I went looking among 9 crystals of space group Pc that contain oxygen for one with a minimum direct gap of 2.99 eV (tolerance 0.10 eV), running VASP with PBEsol on one candidate after another.

Here is the volume per atom for each candidate, taken from earlier calculations:

| candidate | volume per atom (Å³) |
|---|---|
| NaInI2O6 | 21.482 |
| Li2BeSiO4 | 8.856 |
| LuTaO4 | 12.042 |
| AlGaCu2O4 | 11.294 |
| ScTaO4 | 10.751 |
| BeAg2SiO4 | 11.077 |
| AlGaAg2O4 | 12.976 |
| ZrGeO4 | 10.539 |
| ZrTiO4 | 10.862 |

For crystals of space group Pc that contain oxygen, previous results suggest that a larger volume per atom tends to mean a smaller minimum direct gap, and I picked candidates accordingly. The first crystal I calculated was BeAg2SiO4, which gave 1.14 eV. As the last result was too low, the search moved to a smaller volume per atom and took Li2BeSiO4 (8.856 Å³), giving 6.23 eV. A straight line through the last two results puts the target at a volume per atom of about 10.270 Å³. Of the crystals left, ZrGeO4 comes nearest (10.539 Å³), and it gave 3.55 eV. The last two points, on a straight line, suggest a volume per atom of about 10.891 Å³. Among those left, ZrTiO4 is nearest with 10.862 Å³. It came out at 2.94 eV. So this is the crystal I was looking for, and I stopped after four runs.